# Search over pressure for a prescribed mean nearest-neighbour distance of ZnGeN2 (P-6m2)

The aim here is to find the pressure for which ZnGeN2 (P-6m2) has a mean nearest-neighbour distance of 1.846 Å, to within 0.002 Å. Calculations were carried out with GPAW 26.7.0 at the PBE+D3(BJ) level. Runs are available at 0, 4, 8 and 12 GPa and at no other settings.

The initial setting of 4 GPa results in 1.868 Å.

Because pressure usually brings the atoms closer together, a result that is too high points towards 12 GPa. The calculation at that setting gives 1.847 Å. This lies within the tolerance, and the search ends here.